Which biaxial strain in the (001) plane gives MgF2 (rutile) a minimum direct gap of 9.651 eV? The tolerance is 0.010 eV. Runs with HSE06@PBE in GPAW settle this. Before these calculations, all structures were relaxed with r2SCAN. Only the settings -3, -2, -1 and 0 % are available for runs.

At 0 % the result is 9.457 eV. The first setting tried was the outermost one available. The value it produced was too low. Only one direction is left open. The next run uses -1 % and returns 9.524 eV.

By a linear estimate, the target lies near -2.9 %. The next run uses -3 %, which is nearest. It gives 9.649 eV. This is close enough to the target. No further runs are needed.

The table below lists all runs in the order in which they were made.

| strain (%) | minimum direct gap (eV) |
|---|---|
| 0 | 9.457 |
| -1 | 9.524 |
| -3 | 9.649 |